Here we're looking for the strain along [11-20] under uniaxial stress that gives Cu2AsBr (P3m1) a uniaxial stress of -0.10 GPa, within 0.03 GPa. The calculations are done with SevenNet-0 in SevenNet 0.13.0. Keep in mind that the choices are -3, -1.5, +1.5 and +3 %. We can't do a run at any other setting.

First try: +1.5 %, which gives 0.15 GPa. The value so far is too high, and we know that more stretching needs more tensile stress. That points us to -1.5 %, which gives -0.12 GPa. That's within the tolerance of the target, so we can stop here. Between the runs, exactly -0.10 GPa would fall at approximately -1.28 %, by interpolation.